For TiTaCo2Rh2Ru2 (Pmmm), which biaxial strain in the (001) plane gives a volume per atom of 13.264 Å³, within 0.030 Å³? I find out by running PET-OMAD-S calculations in UPET. Runs are available at -2.4, -1.2, 0, +1.2 and +2.4 % and at no other setting.

Starting at +2.4 %, I obtain 13.440 Å³. The current result is too high. I use the fact that stretching a crystal usually gives it more volume to choose the side, and run +1.2 %. The result is 13.274 Å³. This meets the target of 13.264 Å³ within the tolerance, and the search stops.